Calculations with PBEsol in ABINIT 10.8.3 are run on 13 crystals that contain arsenic, one after the other, until one has a band gap of 0.27 eV within 0.05 eV. Before these calculations, all structures had been relaxed with PBE.

For each candidate, the mean atomic mass is known in advance. The values are:

\begin{tabular}{lr}
\hline
candidate & mean atomic mass (u) \\
\hline
GaAlAs2 (R3m) & 61.6 \\
Ga2In2Sb3As (Cm) & 101.2 \\
Al3AsP2 (Pmn2\_1) & 36.3 \\
In3AsP2 (P3m1) & 80.2 \\
KAs4IO6 (P6/mmm) & 46.8 \\
Al3AsP2 (P3m1) & 36.3 \\
Al3Sb2As (P3m1) & 66.6 \\
MgSiAs2 (I-42d) & 50.6 \\
Al4Sb2AsP (P-42m) & 57.2 \\
In5As2P3 (I-4m2) & 81.7 \\
Al4B4Sb5As3 (P3m1) & 61.5 \\
Ga4Sb3As (Cm) & 89.9 \\
Ga3AsP2 (P3m1) & 57.7 \\
\hline
\end{tabular}

For crystals that contain arsenic, a higher mean atomic mass mostly goes with a smaller band gap. The choice of candidate follows this.

1. Ga2In2Sb3As is calculated first. The band gap is 0.00 eV.
2. The value is below the target, so we pick a lower mean atomic mass. Ga4Sb3As has 89.9 u and gives 0.00 eV.
3. The result falls short of the target. We move to In5As2P3, with a lower mean atomic mass of 81.7 u, and get 0.00 eV.
4. Too low. Next is In3AsP2, whose mean atomic mass is lower at 80.2 u. The result is 0.00 eV.
5. To bring the value up, a crystal with a lower mean atomic mass is chosen. This is Al3Sb2As (66.6 u), which gives 0.29 eV.

That is within the tolerance, so this crystal is the one sought. The search took five runs.